The task is to find which of 11 crystals that contain aluminium has a transverse speed of sound of 3.29 km/s, within 0.10 km/s. The transverse speed of sound is calculated for one candidate at a time with PET-OMAD-S in UPET 0.3.1. Values of volume per atom for the candidates, as obtained in earlier calculations, are collected below.

```
candidate    structure  volume per atom (Å³)
Sc6AlGaN8           C2                 10.61
AlInHgSe4          I-4                 27.08
Li3MgAl4         P-4m2                 16.69
Al6Cu2Ag          P2/m                 16.92
TiAl3WSn          Fdd2                 19.27
Al2Ga5As4P3        R3m                 21.63
Sc2AlInN4         C2/m                 10.81
NbAl12            Im-3                 16.89
AlIn4Sb4As        R-3m                 25.55
Al3BAs4          P-43m                 20.40
Al8Cu3Ir          C222                 14.76
```

The selection relies on a trend seen in earlier results for crystals that contain aluminium: a larger volume per atom mostly accompanies a lower transverse speed of sound.

For the first candidate, Al2Ga5As4P3, the transverse speed of sound comes out as 3.02 km/s.

The result is too low. The next candidate therefore has a smaller volume per atom: Al3BAs4, at 20.40 Å³, which gives 3.26 km/s.

This meets the target within the tolerance, and the crystal sought is thus identified.